# Locating a required ionisation energy among films with (100) faces

Problem: 13 films with (100) faces are candidates for an ionisation energy of 4.962 eV, within 0.070 eV. We calculate them one by one with PBE in GPAW. All crystal structures had first been relaxed with PBEsol. Start from band gap, known for each candidate from earlier calculations.

```json
[
  {"candidate": "GaIn2P3(100)", "crystal structure": "I-4m2", "film": "4.0 Å", "band gap (eV)": 1.62},
  {"candidate": "TeSe(100)", "crystal structure": "C2", "film": "22.3 Å", "band gap (eV)": 0.26},
  {"candidate": "GaNO4(100)", "crystal structure": "I-4", "film": "9.1 Å", "band gap (eV)": 3.14},
  {"candidate": "NbNO(100)", "crystal structure": "I4_1md", "film": "7.8 Å", "band gap (eV)": 1.49},
  {"candidate": "Hf3Sn2O10(100)", "crystal structure": "–", "film": "9 Å, Sn at the surface", "band gap (eV)": 0.56},
  {"candidate": "LiCuBr2(100)", "crystal structure": "Pmn2_1", "film": "8.0 Å", "band gap (eV)": 2.13},
  {"candidate": "Si3Ge2C(100)", "crystal structure": "I-4m2", "film": "3.6 Å", "band gap (eV)": 0.18},
  {"candidate": "Al4GaAs5(100)", "crystal structure": "Imm2", "film": "6.0 Å", "band gap (eV)": 0.25},
  {"candidate": "HfTiO4(100)", "crystal structure": "I-4m2", "film": "5.8 Å", "band gap (eV)": 2.60},
  {"candidate": "Li2GeO3(100)", "crystal structure": "Cmc2_1", "film": "14.4 Å", "band gap (eV)": 3.81},
  {"candidate": "Y2Si3N4O3(100)", "crystal structure": "P-42_1m", "film": "3.8 Å", "band gap (eV)": 2.57},
  {"candidate": "In2PN(100)", "crystal structure": "Pmn2_1", "film": "7.6 Å", "band gap (eV)": 0.87},
  {"candidate": "Ta3P3S2O13(100)", "crystal structure": "–", "film": "10 Å, S at the surface", "band gap (eV)": 1.31}
]
```

For films with (100) faces, earlier results show that those with a larger band gap mostly have a higher ionisation energy, so the choice follows band gap.

First, Ta3P3S2O13(100). Its ionisation energy comes out as 6.071 eV.

To bring the value down, we choose a smaller band gap. Si3Ge2C(100) has 0.18 eV and gives 4.269 eV.

The last two results, on a straight line, meet the target at a band gap of about 0.61 eV. Nearest among those left: Hf3Sn2O10(100), 0.56 eV, giving 5.485 eV.

A linear estimate places the target at about 0.40 eV in band gap. Of the remaining crystals, TeSe(100) (0.26 eV) is nearest. Result: 4.930 eV.

The search ends here: this crystal is the one sought, after four runs.